Determination of the share of K replaced by Rb that yields a target mean nearest-neighbour distance in KH (rock salt)

This study seeks the share of K replaced by Rb that brings the mean nearest-neighbour distance of KH (rock salt) to 2.78 Å, within 0.01 Å, by means of PBEsol calculations with Quantum ESPRESSO. The set of settings at which runs were possible comprises 0, 25, 50, 75 and 100 % and no others.

At 25 %, the first result is 2.84 Å.
The value lies above the target. To establish the direction of change, a second run at 50 % is made, giving 2.88 Å.
Reversing direction after the unfavourable step, we perform a run at 0 %, which gives 2.79 Å.
The result agrees with the target of 2.78 Å within the tolerance, which concludes the search.